**The volume per atom of SrGaGeH (P3m1) as a function of biaxial strain in the (0001) plane**

Calculations with WC, run in GPAW 26.7.0, are used to locate the biaxial strain in the (0001) plane at which the volume per atom of SrGaGeH (P3m1) comes to 19.119 Å³, with a tolerance of 0.020 Å³. Calculations are available at 0, +0.5, +1 and +1.5 % and at no other settings.

The first run, at +1 %, gives 19.007 Å³. The value so far is too low. Since stretching a crystal usually gives it more volume, the next setting is +1.5 %, which gives 19.125 Å³. Here the result agrees with the target of 19.119 Å³ to within the tolerance, and the search closes after two runs. By interpolation between the runs, a value of exactly 19.119 Å³ lies at about +1.475 %.